## Finding the biaxial strain in the (001) plane at which Ca2In (Pnma) reaches a given in-plane stress

Using Quantum ESPRESSO and PBEsol, we sought the biaxial strain in the (001) plane at which the in-plane stress of Ca2In (Pnma) comes to −0.59 GPa, with a tolerance of 0.10 GPa. The possible settings are -2, -1, +1 and +2 %, and no others.

At +1 %, the starting value is 0.59 GPa. The current value is too high. More stretching needs more tensile stress, so −1 % is the next choice, and it gives −0.63 GPa. This lies close enough to the target of −0.59 GPa, and the search is complete after two runs.